GaSb (zinc blende): which strain along [001] under uniaxial stress gives a mean nearest-neighbour distance of 2.7023 Å, to within 0.0006 Å? Calculations with PBE in CP2K should answer this. Calculations are limited to the settings -1.6, -0.8, 0, +0.8 and +1.6 %.

Began at 0 % and got 2.6997 Å. +0.8 % next, because the value is too low and stretching a crystal usually moves its atoms apart. Result: 2.7026 Å.

Inside the tolerance, so search finished. Total: two runs. For exactly 2.7023 Å, interpolation between the runs gives a setting of about +0.717 %.